The question here is which pressure gives Na2Ti3Cl8 (R-3m) a mean nearest-neighbour distance of 2.56 Å, within 0.01 Å. It is answered by a series of PBE calculations in VASP. Calculations are available only at the settings 0, 1, 2 and 4 GPa.

The first run, at 0 GPa, gives 2.58 Å.
At this stage the value was too high. It is known that pressure usually brings the atoms closer together. The search therefore turned to 2 GPa, and the result was 2.54 Å.
From the last two runs, a linear estimate puts the target at roughly 1.0 GPa. At 1 GPa, the nearest setting available, the result is 2.56 Å.
The result falls within the tolerance, which ends the search after three runs.

Each run mentioned above appears in the table below, listed in the order of its calculation.

<table>
<tr><th>pressure (GPa)</th><th>mean nearest-neighbour distance (Å)</th></tr>
<tr><td>0</td><td>2.58</td></tr>
<tr><td>2</td><td>2.54</td></tr>
<tr><td>1</td><td>2.56</td></tr>
</table>